Problem: which of 13 crystals of four elements has a minimum direct gap of 1.58 eV, within 0.20 eV? The minimum direct gap is calculated with HSE06@PBE in GPAW 26.7.0, one candidate at a time. All structures come from an earlier relaxation with PBE, a different method.

The table gives the known mean atomic mass of the candidates:

\begin{tabular}{lr}
\hline
candidate & mean atomic mass (u) \\
\hline
Ge5SnTe4Se2 (Cm) & 95.85 \\
CaAl4PbSe8 (P422) & 70.50 \\
SrLuGaO4 (I4mm) & 56.62 \\
GaTlTeSe (P4/mbm) & 120.17 \\
K2CdAu4S4 (Ibam) & 100.61 \\
GaAuGeSe4 (I-4) & 93.60 \\
SrHfAl2O6 (R32) & 41.61 \\
TaAsP4O10 (Pc) & 33.73 \\
Ca4CSI2 (C2/m) & 57.27 \\
NbGeAsO6 (P312) & 37.38 \\
Cs3KAg2Sb2 (Pm) & 112.14 \\
BeCd2HgS4 (Pm) & 70.33 \\
CaCdSn2O6 (R3) & 48.59 \\
\hline
\end{tabular}

Guide for the choice: in earlier results for crystals of four elements, the minimum direct gap is mostly smaller where the mean atomic mass is higher.

1. The first candidate is TaAsP4O10, with a minimum direct gap of 3.23 eV.
2. Since the value is too high, the search moves to a higher mean atomic mass. The choice is BeCd2HgS4 (70.33 u), which gives 1.88 eV.
3. From the last two results, a linear estimate points to a mean atomic mass of about 78.46 u. Of the remaining crystals, CaAl4PbSe8, at 70.50 u, is nearest. It gives 3.49 eV.
4. This is a step in the wrong direction: CaAl4PbSe8 does not follow the rule of thumb, showing that mean atomic mass is not the only factor. The search continues. Since the value is too high, the search moves to a higher mean atomic mass. The choice is Cs3KAg2Sb2 (112.14 u), which gives 1.63 eV.

This is the crystal that was looked for, so the search ends here.